To find which of 11 crystals of space group Pm that contain nitrogen has a Young's modulus of 236.2 GPa within 6.0 GPa, candidates are calculated singly with PET-OMat-S in UPET 0.3.1. The following values of formation energy come from earlier calculations on the candidates.

```
candidate	formation energy (eV/atom)
ScAl3Ga4N8	-0.9798
AlGaSbN	-0.2224
Al2Ga4As5N	-0.3460
Y4Sc2InBN8	-1.3436
Al2Ga2SbN3	-0.3044
Al4In4P3N5	-0.3904
Ta2WCN2	-0.6217
Sc4AlGaIn4N10	-0.7443
YScAlGaN4	-1.2331
AlGaAsN	-0.4207
AlGaPN	-0.4600
```

Earlier results for crystals of space group Pm that contain nitrogen show that those with a higher formation energy mostly have a lower Young's modulus. This trend guided the choice of candidates.

AlGaAsN comes first and gives a Young's modulus of 109.4 GPa. Since the value is below the target, Sc4AlGaIn4N10 is chosen for its lower formation energy of −0.7443 eV/atom. Its result is 242.1 GPa. This is the crystal that was looked for, and the search ends.